**Finding a crystal with a target density among crystals of space group P1**

Which of 14 crystals of space group P1 has a density of 7.09 g/cm³, within 0.20 g/cm³? We answer this by calculating the density with PBEsol in GPAW, one candidate after the other.

To guide the choice, here is the mean atomic mass of every candidate, known before the search.

| candidate | mean atomic mass (u) |
|---|---|
| ZnCu2SnSeS3 | 61 |
| MgZn3Cd4O8 | 50 |
| YScAl2N4 | 30 |
| ScInSiGeO7 | 34 |
| SiGeO4 | 27 |
| GeSnSe3S | 77 |
| GeSnBi2Te5 | 139 |
| GeSnTe3S | 101 |
| Cd2Ge2Bi2AsP | 112 |
| ZrHf2SnO8 | 58 |
| Te4Se5 | 101 |
| KCrSbAsS7 | 47 |
| Zn4TeSe2S | 72 |
| Zn2Cd2SnTe5 | 111 |

The search is guided by a trend seen in earlier results for crystals of space group P1. Those with a higher mean atomic mass mostly also have a higher density. For the first candidate, Cd2Ge2Bi2AsP, the calculation gives 6.58 g/cm³. The result is below the target. We move to a crystal with a higher mean atomic mass, GeSnBi2Te5 at 139 u, and obtain 7.12 g/cm³. Since this matches 7.09 g/cm³ within the tolerance, the search ends with this crystal.